Tuning the mean nearest-neighbour distance of ZrTa3Nb4N8 (P3m1) through the biaxial strain in the (0001) plane

We seek the biaxial strain in the (0001) plane at which ZrTa3Nb4N8 (P3m1) attains a mean nearest-neighbour distance of 2.2083 Å, within 0.0010 Å, using PET-MAD-S 1.6 calculations in UPET 0.3.1. Calculations are, however, available only at -1, -0.5, 0, +0.5 and +1 %, so the answer must be drawn from these settings alone.

The calculation at 0 % returns 2.2028 Å. It is known that stretching a crystal usually moves its atoms apart. As the result obtained so far is too low, the search moves accordingly to +1 %, where the value is 2.2138 Å.

On a linear estimate, the target should be met at approximately +0.50 %. The closest setting on offer is +0.5 %, and there the result is 2.2083 Å. The target of 2.2083 Å is thereby met to within the tolerance, and the search stops here.

The table that follows sets out all of these runs in the sequence in which they were performed.

```
strain (%)  mean nearest-neighbour distance (Å)
0                                        2.2028
1                                        2.2138
0.5                                      2.2083
```